Which of 11 crystals that contain carbon has a Young's modulus of 428.1 GPa, within 20.0 GPa? Runs with optB88-vdW in VASP test one candidate at a time. Table: mean nearest-neighbour distance for each candidate, from earlier calculations.

```
candidate    structure  mean nearest-neighbour distance (Å)
HfC        zinc blende                                2.181
HfC          rock salt                                2.324
CO2               Pa-3                                1.173
SiC           wurtzite                                1.894
TaC        zinc blende                                2.094
V2CN             P-6m2                                1.977
CS2             rutile                                1.555
Se2C            rutile                                1.709
CO2               Cmce                                1.173
GeCO4              I-4                                1.470
CO2             rutile                                1.174
```

Guide for the search: in earlier results for crystals that contain carbon, the Young's modulus is mostly higher where the mean nearest-neighbour distance is larger.

The first candidate, Se2C, gives 5.3 GPa. Too low. So the next candidate has a larger mean nearest-neighbour distance. This is HfC (rock salt), at 2.324 Å. Result: 444.4 GPa. It matches 428.1 GPa within the tolerance. The search ends with this crystal.